Among 12 crystals that contain magnesium, one with a maximum zone-centre phonon frequency without LO shift of 520.46 cm⁻¹ is sought, within 20.00 cm⁻¹. The candidates are calculated one by one with PBE in VASP.

The table below lists the bulk modulus of each candidate. These values come from earlier calculations.

| candidate | structure | bulk modulus (GPa) |
|---|---|---|
| MgTiO3 | cubic perovskite | 181 |
| MgZn3Se4 | Pmm2 | 54 |
| MgZn3Se4 | Pm-3m | 68 |
| MgSnO3 | R-3 | 142 |
| MgAlAg2 | Heusler | 81 |
| MgBe3O4 | Cm | 170 |
| NaMgSb | P4/nmm | 27 |
| MgCd2HgSe4 | Pmm2 | 44 |
| MgHg4S5 | R3m | 51 |
| MgO | P6_3/mmc | 127 |
| MgHgSe2 | P3m1 | 44 |
| LiMg2Pt | Heusler | 72 |

Earlier results for crystals that contain magnesium show a trend. Those with a higher bulk modulus mostly have a higher maximum zone-centre phonon frequency without LO shift. This trend guides the choice of candidates.

The search starts with MgHgSe2. The result is 255.23 cm⁻¹. This is too low. So a crystal with a higher bulk modulus is next: MgO, with 127 GPa. It gives 529.37 cm⁻¹. This crystal is the one that was searched for.